## Finding the biaxial strain in the (0001) plane at which K6ZnSe4 (P6_3mc) reaches a target mean nearest-neighbour distance

For K6ZnSe4 (P6_3mc), which biaxial strain in the (0001) plane brings the mean nearest-neighbour distance to 2.9692 Å? We accept a result within 0.0007 Å. Calculations are done with PET-OMat-S, using UPET 0.3.1. Only -1.5, -0.75, 0, +0.75 and +1.5 % can be used as settings.

The first run is at -1.5 %. It gives 2.9615 Å.
We try 0 % next, because the value is too low and stretching a crystal usually moves its atoms apart. The run gives 2.9731 Å.
From the last two runs, a linear estimate gives about -0.50 %. The closest setting we can use is -0.75 %. This gives 2.9688 Å.
The tolerance is met, and no further run is needed.